Selecting one of the crystals of space group I4/mmm that contain tungsten by its mean nearest-neighbour distance

We have 9 crystals of space group I4/mmm that contain tungsten. We want one whose mean nearest-neighbour distance is 2.81 Å, give or take 0.02 Å. The mean nearest-neighbour distance comes from MACE-MPA-0 calculations in MACE, one crystal after another.

The table below gives the mean atomic mass of all candidates. These values are known beforehand.

```
candidate  mean atomic mass (u)
CsW2P2                   112.51
WMo2                     125.25
Zr2WC3                    67.05
Pt3W                     192.27
ZrW2N3                    83.49
Ti2WC3                    52.60
Hf2WC3                    96.14
W2Mo                     154.54
Pt2W                     191.33
```

Among crystals of space group I4/mmm that contain tungsten, earlier results link mean atomic mass and mean nearest-neighbour distance: those with a higher mean atomic mass mostly have a larger mean nearest-neighbour distance. This helps us pick.

The first candidate is Pt2W. Its mean nearest-neighbour distance comes out at 2.75 Å.

Too low. We move to a higher mean atomic mass and pick Pt3W, whose mean atomic mass is 192.27 u. This gives 2.80 Å.

This is the crystal we wanted. It took two runs.